The goal is the biaxial strain in the (0001) plane at which Ga2TeSe (P6_3mc) has an in-plane stress of 2.4 GPa, to within 0.3 GPa. Runs use PBE+D3(BJ) in VASP. Runs are restricted to -3, -1.5, +1.5 and +3 %, and no other settings can be requested.

At -1.5 %, the calculation gives -1.5 GPa. More stretching needs more tensile stress. With the value so far too low, the search continues at +3 %, which yields 2.4 GPa. This meets the target of 2.4 GPa within tolerance, and the search ends after two runs in total.